We have 9 crystals of space group Pmm2. We want one with an estimated Vickers hardness of 5.66 GPa, give or take 0.07 GPa. Each candidate is calculated separately with PET-OMat-S in UPET 0.3.1. Earlier calculations give the bulk modulus of each candidate. The table below lists these values.

| candidate | bulk modulus (GPa) |
|---|---|
| AlIn5As4P2 | 53.95 |
| AlGaIn2P4 | 69.11 |
| Al8As7P | 69.13 |
| Al8SbAs7 | 64.49 |
| Al2SbAs | 56.32 |
| Si5Ge6Sn | 66.49 |
| AlGaIn2As3P | 57.45 |
| AlBSbAs | 75.06 |
| AlGaIn2As4 | 54.23 |

We can use earlier results for crystals of space group Pmm2. In these, a higher bulk modulus usually comes with a higher estimated Vickers hardness. So the bulk modulus helps us choose. The search starts at AlGaIn2As4. There the estimated Vickers hardness is 4.54 GPa. This result is too low. So we pick a crystal with a higher bulk modulus. We choose Al8SbAs7, whose bulk modulus is 64.49 GPa. It gives 5.71 GPa. Here we have found the crystal we were looking for. No more candidates need checking.